The task is to find a crystal among 10 films that contain carbon whose electron affinity is 2.8 eV. A deviation of 0.1 eV is allowed. We calculate one candidate after another with PBEsol in GPAW. We start from known values. The table shows the band gap of each candidate, taken from earlier calculations.

\begin{tabular}{lrrr}
\hline
candidate & crystal structure & film & band gap (eV) \\
\hline
K2PtC2(11-20) & P-3m1 & 7.6 Å & 0.356 \\
BaP2C(10-10) & R-3m & 4.5 Å & 1.226 \\
HfC(110) & zinc blende & 7.1 Å & 0.338 \\
Si3Ge2C(100) & Imm2 & 3.6 Å & 0.787 \\
SiGePbC(11-20) & P3m1 & 3.8 Å & 0.805 \\
GeSn2C(100) & Pmn2\_1 & 3.9 Å & 0.765 \\
Si3C(11-20) & P3m1 & 6.8 Å & 0.149 \\
In2CS(11-20) & P3m1 & 5.7 Å & 0.199 \\
TaSi2C3(11-20) & P3m1 & 6.3 Å & 0.215 \\
Ge2SnC3(010) & Imm2 & 15.0 Å, H-capped & 1.496 \\
\hline
\end{tabular}

Earlier results for films that contain carbon show a trend. Those with a larger band gap mostly have a smaller electron affinity. We use this to choose the next candidate.

The first candidate is SiGePbC(11-20). Its electron affinity comes out as 3.9 eV. The last result is too high. We therefore try Ge2SnC3(010), whose band gap of 1.496 eV is larger. This gives 2.7 eV. This crystal meets the tolerance. The search ends after two runs.